# Biaxial strain in the (001) plane needed for a chosen strain normal to the plane in Mn3Ni3Sn2 (Amm2)

Goal: find the biaxial strain in the (001) plane that gives Mn3Ni3Sn2 (Amm2) a strain normal to the plane of −2.34 %, to within 0.30 %. Each run is a SevenNet-l3i5 calculation in SevenNet. Calculations exist for -2.4, -1.2, +1.2 and +2.4 % and for no other settings.

At −1.2 %, the first run gives 1.39 %. So far the result is too high. We know that a crystal that is stretched in a plane usually gets thinner across it. This points to +1.2 %, which gives −1.27 %. The linear estimate is about +2.2 %. We use +2.4 %, the nearest setting, and obtain −2.43 %. The value is close enough. The search ends after three runs.